### Crystals of space group P-3m1 screened for a given minimum direct gap

We searched 14 crystals of space group P-3m1 for one with a minimum direct gap of 1.1 eV, within 0.2 eV, calculating the minimum direct gap of each candidate in turn with HSE06@PBE in GPAW. All structures used here had first been relaxed with PBE. Before the search, the mean atomic mass of every candidate was already known. The values are listed here.

<table>
<tr><th>candidate</th><th>mean atomic mass (u)</th></tr>
<tr><td>KAu3O2</td><td>110.33</td></tr>
<tr><td>K2PtC2</td><td>59.46</td></tr>
<tr><td>BaMg2P2</td><td>49.58</td></tr>
<tr><td>CdPb2Te3</td><td>151.60</td></tr>
<tr><td>Rb2GeF6</td><td>39.73</td></tr>
<tr><td>Sr3Nb2CdO9</td><td>47.00</td></tr>
<tr><td>Ba2NF</td><td>76.92</td></tr>
<tr><td>CsAu3O2</td><td>125.97</td></tr>
<tr><td>Ca2Li2Mg2O5</td><td>20.24</td></tr>
<tr><td>RbAu3O2</td><td>118.06</td></tr>
<tr><td>Cs2RbGe3I9</td><td>114.09</td></tr>
<tr><td>NaAu3O2</td><td>107.65</td></tr>
<tr><td>K3Ta2NbO9</td><td>47.74</td></tr>
<tr><td>HfSiO4</td><td>45.10</td></tr>
</table>

Earlier results for crystals of space group P-3m1 showed that those with a higher mean atomic mass mostly had a smaller minimum direct gap, and this guided the choice of candidates. The calculation for the first candidate, K2PtC2, gave 1.7 eV. With the result too high, we chose Ba2NF, whose mean atomic mass of 76.92 u was higher. Its calculation gave 2.7 eV. Ba2NF did not follow the rule of thumb, and its result ended further from the target. The mean atomic mass therefore did not fully decide the outcome, and we carried on. Since the value was too high, the next candidate had a higher mean atomic mass. This was KAu3O2, with a mean atomic mass of 110.33 u, and it gave 2.7 eV. Since the value was too high, the next candidate had a higher mean atomic mass. This was CdPb2Te3, with a mean atomic mass of 151.60 u, and it gave 1.2 eV. That result matched 1.1 eV within the tolerance, so the search stopped after four runs.